Which of 13 crystals that contain calcium has a minimum direct gap of 3.9 eV, within 0.1 eV? We calculate the minimum direct gap one candidate at a time with PBE in the unnamed code. We already have the mean atomic mass for all candidates, as listed below.

| candidate | mean atomic mass (u) |
|---|---|
| CaTiSeO2 (P3m1) | 39.8 |
| CaZrO3 (cubic perovskite) | 35.9 |
| CaMnO2 (I4_1/amd) | 31.8 |
| Ba2CaMoO6 (I4/m) | 50.7 |
| CaH2 (Pnma) | 14.0 |
| RbCa2AsSe (I-4m2) | 63.9 |
| Ca2Zn3Te3Se2 (R3m) | 81.7 |
| SrCaZr2O6 (Pmm2) | 40.6 |
| CaBe3O4 (Amm2) | 16.4 |
| SrCaGe (Pnma) | 66.8 |
| Ca2ZrHfO6 (Fm-3m) | 44.6 |
| SrCaNCl (R3m) | 44.3 |
| SrCaHf2O6 (Pmm2) | 58.1 |

Among crystals that contain calcium, a higher mean atomic mass has mostly gone with a smaller minimum direct gap in earlier results. We use that to guide the choice.

We start with SrCaGe, which gives a minimum direct gap of 0.5 eV.

That is too low, so a crystal with a lower mean atomic mass is next: CaBe3O4, whose mean atomic mass is 16.4 u. It gives 3.8 eV.

With that, the crystal we were after is found, after two runs.